PBE calculations in the unnamed plane-wave code are used to find, among 10 crystals of four elements, one with an effective hole mass of 0.723 mₑ. A result within 0.070 mₑ counts as a match. Candidates are calculated one by one.

For each candidate, the minimum direct gap is known from earlier calculations. The values follow.

```
candidate     structure  minimum direct gap (eV)
Zn7HgSe2S6           Cm                    1.177
NaScZr2O6          Amm2                    3.669
K2Na2GeSe4         Fddd                    1.468
YAlGaN3            P3m1                    1.592
GaInAsP      I2_12_12_1                    0.301
SrAg4SnO4            C2                    1.730
Cs2Sn2I3Cl3       P-4m2                    0.771
YScAl2O6           Imm2                    3.837
Zr2TiSiO8          Cmmm                    1.634
LaAl2BiO6           R32                    2.781
```

Earlier data on crystals of four elements link the minimum direct gap to the effective hole mass. A larger minimum direct gap there mostly means a larger effective hole mass. This directs the search. Starting with Cs2Sn2I3Cl3 gives 0.095 mₑ. The result is below the target. The next candidate should have a larger minimum direct gap. SrAg4SnO4, at 1.730 eV, gives 1.674 mₑ. A straight line through the last two results puts the target at a minimum direct gap of about 1.152 eV. Of the candidates left, Zn7HgSe2S6 comes nearest, with 1.177 eV. It gives 0.367 mₑ. A linear estimate from the last two results gives a minimum direct gap of about 1.328 eV. The closest remaining candidate is K2Na2GeSe4, at 1.468 eV. The result is 0.989 mₑ. Search closed without a match after four runs. The results so far and the search rule put the wanted minimum direct gap between 1.177 eV and 1.468 eV. No untried candidate has a minimum direct gap in that interval. The closest result was that of K2Na2GeSe4, at 0.989 mₑ.